Question: at which strain along [001] under uniaxial stress does the volume per atom of SiGe2SnO8 (Immm) reach 10.423 Å³, within 0.020 Å³? Calculations with SevenNet-0 in SevenNet answer it. Settings are limited to 0, +1.5, +3 and +4.5 %.

The first run, at 0 %, gives 10.033 Å³. Because stretching a crystal usually gives it more volume, a value that is too low points to +1.5 % as the next setting. It gives 10.156 Å³. Drawing a straight line through the last two results puts the target near +4.8 %. The closest available setting is +4.5 %, which gives 10.410 Å³. This is within tolerance of the target, so the search ends.